The task is set for Li2S (antifluorite). At which share of Li replaced by K does its volume per atom come to 25.383 Å³, within 0.900 Å³? Calculations with PBEsol in Quantum ESPRESSO are used to answer this. The runs are limited to 0, 37.5, 50, 87.5 and 100 %.

A first run at 100 % gives 32.549 Å³.

Too high a value was returned by the first run. That run had been made at an extreme setting. For this reason the remaining candidates all lie on one side, and 87.5 % is taken next. The result is 30.631 Å³.

By a linear estimate, about 53 % is needed. This is rounded to 50 %. There, 25.293 Å³ is obtained.

This lies within the tolerance of the target. The search is finished after three runs.